Calculations with PET-MAD-S 1.6 in UPET determine the biaxial strain in the (001) plane that brings the density of LaAu2Si2 (I4/mmm) to 10.208 g/cm³ within 0.009 g/cm³. Only the settings -1.5, -1, -0.5 and 0 % are available for runs.

Run 1 at 0 %: 10.040 g/cm³. The value so far is too low. Since stretching a crystal usually lowers its density, the next setting is −1 %, which gives 10.152 g/cm³.

A straight line through the last two runs reaches the target at about −1.50 %. The nearest available setting, −1.5 %, gives 10.211 g/cm³. The search is complete after three runs, as this result lies within tolerance.